The goal is a mean nearest-neighbour distance of 2.10 Å, with a tolerance of 0.05 Å, among 12 crystals of space group Cmmm. We work through them one by one with LDA calculations in CP2K.

The mean atomic mass of every candidate is known in advance, so here it is.

| candidate | mean atomic mass (u) |
|---|---|
| LaNiCu4 | 75.3 |
| AlIn | 70.9 |
| SnPb3Se4 | 132.0 |
| FeCo | 57.4 |
| ZrTi3N4 | 36.4 |
| VGaO4 | 30.8 |
| Mg5ZnO6 | 23.6 |
| CaZnO2 | 34.4 |
| SnPb3Te4 | 156.3 |
| Te | 127.6 |
| SnPb3S4 | 108.6 |
| VCdO3 | 42.3 |

We can lean on what is known for crystals of space group Cmmm. There, those with a higher mean atomic mass have mostly shown a larger mean nearest-neighbour distance, and this guides the choice. The first candidate is AlIn, which gives 3.00 Å. We're over the target, so the next candidate should have a lower mean atomic mass. Mg5ZnO6 has 23.6 u, and it comes out at 2.10 Å. This result falls within the tolerance, which makes this crystal the one being looked for.